We want to find, among 14 crystals with the fluorite structure, a crystal whose maximum zone-centre phonon frequency without LO shift is 119.08 cm⁻¹, allowing 10.00 cm⁻¹. The maximum zone-centre phonon frequency without LO shift is calculated for one candidate after another with PBEsol in VASP 6.6.1.

From earlier calculations we already know the bulk modulus of every candidate. They are collected here.

| candidate | bulk modulus (GPa) |
|---|---|
| CaCl2 | 44 |
| TiBr2 | 55 |
| PtSn2 | 108 |
| SiPb2 | 47 |
| AgSn2 | 67 |
| SrF2 | 74 |
| PdGe2 | 115 |
| TiAl2 | 75 |
| HfO2 | 272 |
| SrCl2 | 38 |
| IrSi2 | 197 |
| SrBr2 | 32 |
| SrI2 | 25 |
| TiF2 | 125 |

Earlier results for crystals with the fluorite structure show that those with a higher bulk modulus mostly have a higher maximum zone-centre phonon frequency without LO shift, and this guides the choice.

The search begins with PtSn2, whose maximum zone-centre phonon frequency without LO shift turns out to be 143.51 cm⁻¹. We are above the target, so we move to a lower bulk modulus and take TiAl2 (75 GPa). The result is 325.85 cm⁻¹. With TiAl2, the value went the wrong way despite the rule of thumb. Evidently the bulk modulus is not the only factor, and the search goes on. Since the value is too high, we pick a candidate with a lower bulk modulus. That is SrI2, at 25 GPa, which yields 88.39 cm⁻¹. From a linear estimate based on the last two results, the target lies at a bulk modulus of about 31 GPa. The nearest remaining candidate, SrBr2 with 32 GPa, gives 112.80 cm⁻¹. This is the crystal we were looking for, and the search ends here.